Using the unnamed code with HSE06, runs at several settings were made to find the strain along [001] under uniaxial stress at which the Fermi velocity of AlRu (CsCl type) is 6.780 ×10⁵ m/s, within 0.020 ×10⁵ m/s. These calculations start from crystal structures which had been relaxed with r2SCAN beforehand. Only the settings -3.6, -2.4, -1.2 and 0 % were available for the runs.

A first run was made at 0 % and gave 6.712 ×10⁵ m/s. A value below the target was obtained in the first run, which used a setting at one end of the range. The search is therefore continued on the one remaining side, with -2.4 %. The result is 6.962 ×10⁵ m/s.

A straight line through the last two runs reaches the target at about -0.7 %, so the next run was made at the nearest available setting, -1.2 %, which gives 6.782 ×10⁵ m/s. This value is sufficiently close to the target, and so no further runs were needed.